### A target extinction coefficient at 193 nm among crystals of three elements

Here 9 crystals of three elements are searched for an extinction coefficient at 193 nm of 1.035, within 0.040, with one candidate at a time calculated by LDA in Elk. Structural relaxation preceded these calculations and was done with HSE06. The table below summarises the band gap of the candidates, known from earlier calculations.

```
candidate,structure,band gap (eV)
Ca4H3F5,P-43m,4.5
CaHF,half-Heusler,4.3
NaCdF3,cubic perovskite,2.3
RbCdF3,cubic perovskite,2.9
Ca4H7F,P-43m,0.8
Ge3PbTe4,R3m,0.5
MgSiO3,R-3,6.2
Ba2SnO4,I4/mmm,2.7
CaAg2S2,P-3m1,0.6
```

Earlier results for crystals of three elements show that those with a larger band gap mostly have a lower extinction coefficient at 193 nm, which guides the choice among these candidates.

For CaHF, the first candidate, the result is 0.643. With the result below the target, RbCdF3 is chosen for its smaller band gap of 2.9 eV. It gives 0.623. The result for RbCdF3 went the wrong way, which shows that the band gap is not the only thing that counts. The search continues from here. With the result below the target, Ca4H7F is chosen for its smaller band gap of 0.8 eV. It gives 1.018. Since this is within the tolerance of the target value, this crystal is the one that was looked for, found after three runs.